Biaxial strain in the (0001) plane needed to reach a target mean nearest-neighbour distance in AlGa2N3 (P3m1)

Using PBEsol in VASP 6.6.1, we determine at which biaxial strain in the (0001) plane the mean nearest-neighbour distance of AlGa2N3 (P3m1) comes to 1.914 Å, within 0.001 Å. Calculations are available only at the following settings: -1.5, -0.75, 0, +0.75 and +1.5 %.

A first calculation at -1.5 % yields 1.907 Å. Because stretching a crystal usually moves its atoms apart, a result that is too low tells us which side to search on. The next run uses 0 % and gives 1.920 Å.

From the last two runs, a linear estimate places the target at roughly -0.69 %. The next run is at -0.75 %, the closest available setting, and yields 1.914 Å. This is close enough to 1.914 Å to stop, after three runs in total.